### Search among films with (101) faces for a target maximum atomic spin moment

From a set of 17 films with (101) faces, a crystal with a maximum atomic spin moment of 2.1 μB, allowing a deviation of 0.1 μB, is to be found. Each candidate is calculated individually in GPAW at the PBEsol level.

The mean nearest-neighbour distance of each candidate, known from earlier calculations, is listed below.

```
candidate      crystal structure    film  mean nearest-neighbour distance (Å)
FeGe2(101)                I4/mcm   3.7 Å                               2.3956
Fe2B(101)                 I4/mcm   6.4 Å                               2.0561
MnSn2(101)                I4/mcm   8.2 Å                               2.6546
LaCo2P2(101)              I4/mmm   7.1 Å                               2.3126
Co2B(101)                 I4/mcm   6.4 Å                               2.0401
Ce2BiO2(101)              I4/mmm   7.6 Å                               2.4255
SrCo2P2(101)              I4/mmm  10.6 Å                               2.3377
LaMn2Ge2(101)             I4/mmm  11.3 Å                               2.5235
BaMn2Sb2(101)             I4/mmm   8.4 Å                               2.6680
LaMn2Si2(101)             I4/mmm   3.7 Å                               2.4749
CaCo2As2(101)             I4/mmm   3.7 Å                               2.3465
KFe2As2(101)              I4/mmm   7.1 Å                               2.4983
RbFe2As2(101)             I4/mmm   7.2 Å                               2.5267
BaFe2As2(101)             I4/mmm   7.5 Å                               2.5074
MnPt(101)                 P4/mmm   8.9 Å                               2.6241
SrCo2As2(101)             I4/mmm   3.7 Å                               2.4145
LaCo2As2(101)             I4/mmm   7.5 Å                               2.4043
```

In earlier results for films with (101) faces, the maximum atomic spin moment is mostly larger when the mean nearest-neighbour distance is larger. The selection of candidates is based on this. A first calculation is made for CaCo2As2(101), yielding 0.0 μB. The last result falls short of the target. A candidate with a larger mean nearest-neighbour distance is therefore calculated: MnSn2(101) (2.6546 Å), which yields 2.7 μB. From the last two results, a linear estimate points to a mean nearest-neighbour distance of roughly 2.5861 Å. Among those left, MnPt(101) is closest with 2.6241 Å. It returns 3.8 μB. The result for MnPt(101) moved away from the target, contrary to the rule of thumb, which shows that the mean nearest-neighbour distance is not the only factor. The search is continued. A smaller mean nearest-neighbour distance is sought in the next candidate because the last result lies above the target. This leads to FeGe2(101), with 2.3956 Å, which gives 1.7 μB. A linear estimate from the last two results places the target near a mean nearest-neighbour distance of 2.4391 Å. The closest remaining candidate is Ce2BiO2(101), at 2.4255 Å, which yields 0.6 μB. The calculation of Ce2BiO2(101) does not follow the rule of thumb, as the result moved away from the target. Other factors besides the mean nearest-neighbour distance are thus involved, and the search continues. A larger mean nearest-neighbour distance is sought in the next candidate because the last result lies below the target. This leads to RbFe2As2(101), with 2.5267 Å, which gives 2.1 μB. The target is thereby met within the tolerance, and this crystal is taken as the one looked for.